**Tuning the shortest interatomic distance of Sr3Zr2O7 (I4/mmm) by pressure**

Find the pressure at which Sr3Zr2O7 (I4/mmm) has a shortest interatomic distance of 2.019 Å, within 0.003 Å. The runs use PBEsol in the unnamed code. Runs are possible only at -2, -1, 0, 0.3, 0.7, 1.5, 3, 5, 7.5 and 10 GPa.

Run 1, at 0 GPa, gives 2.061 Å.

So far the result is too high, and pressure usually brings the atoms closer together. This points to 0.7 GPa, which gives 2.058 Å.

By a straight line through the last two runs, the target lies at about 9.80 GPa. Running 10 GPa, the closest available, yields 2.020 Å.

The result meets the target 2.019 Å within the tolerance, so no further run is needed.